## A crystal of required shear modulus, sought among crystals that contain caesium

The 13 crystals that contain caesium considered here are calculated one at a time with PET-OMat-S in UPET, until one gives a shear modulus of 14.26 GPa within 1.00 GPa.

Earlier calculations give the mean nearest-neighbour distance of every candidate, as set out in the following table.

| candidate | mean nearest-neighbour distance (Å) |
|---|---|
| CsYCr2O6 (P4/mmm) | 2.094 |
| CsTi2P2 (I4/mmm) | 2.745 |
| CsBi2 (cubic Laves) | 3.677 |
| Cs2Pb2I3Br3 (Pmmm) | 3.318 |
| Cs6AsP (P-6m2) | 3.689 |
| Cs4CuRhC4 (P-3m1) | 2.245 |
| Cs4Sn3PbI12 (Pm) | 3.328 |
| CsMgF3 (cubic perovskite) | 2.303 |
| CsMg4P3 (P4/mmm) | 2.734 |
| CsNaAu2 (P4/mmm) | 3.205 |
| Cs2SnPbCl6 (P4/mmm) | 3.061 |
| Cs4NbBiBr12 (R-3m) | 2.937 |
| CsAlC2O6 (R-3) | 1.536 |

In earlier results for crystals that contain caesium, those with a larger mean nearest-neighbour distance have mostly shown a lower shear modulus. The search makes use of this.

The first candidate is Cs2SnPbCl6, with a shear modulus of 9.32 GPa. The value lies below the target, so Cs4NbBiBr12, whose mean nearest-neighbour distance of 2.937 Å is smaller, is calculated next, giving 2.64 GPa. Cs4NbBiBr12 does not follow the expected tendency: its result moves away from the target, so factors other than the mean nearest-neighbour distance play a part. With the result below the target, CsMgF3 follows, having a mean nearest-neighbour distance of 2.303 Å, which is smaller. Its result is 36.65 GPa. From the last two results, a linear estimate suggests a mean nearest-neighbour distance of about 2.720 Å. The remaining candidate nearest to this is CsMg4P3 (2.734 Å), giving 18.58 GPa. Drawing a straight line through the two latest results gives a mean nearest-neighbour distance of roughly 2.837 Å. CsTi2P2, with 2.745 Å, is nearest among those remaining and returns 15.13 GPa. The result falls within the tolerance of the target, so this is the crystal being sought.